The question was which of 9 crystals with the rock-salt structure that contain phosphorus comes to a formation energy of -0.53 eV/atom, within 0.07 eV/atom. I calculated the formation energy one candidate at a time with PET-MAD-S 1.6 in UPET.

Earlier calculations give the volume per atom for every candidate, and I have collected these in the following table.

| candidate | volume per atom (Å³) |
|---|---|
| VP | 13.95 |
| LaP | 27.35 |
| GaP | 16.69 |
| TiP | 15.53 |
| MoP | 15.18 |
| NbP | 16.34 |
| BP | 9.65 |
| YP | 23.01 |
| ScP | 18.88 |

For crystals with the rock-salt structure that contain phosphorus, earlier results show the volume per atom and formation energy mostly move in opposite directions: where the volume per atom is larger, the formation energy is mostly lower. That guided the choice.

The first candidate was LaP, with a formation energy of -1.82 eV/atom. Since the result was below the target, I moved to ScP, with a smaller volume per atom of 18.88 Å³, and got -1.71 eV/atom. Being too low, the result pointed to a crystal with a smaller volume per atom. That was VP, at 13.95 Å³, with a result of -0.56 eV/atom. This is therefore the crystal the search was meant to find, reached after three runs.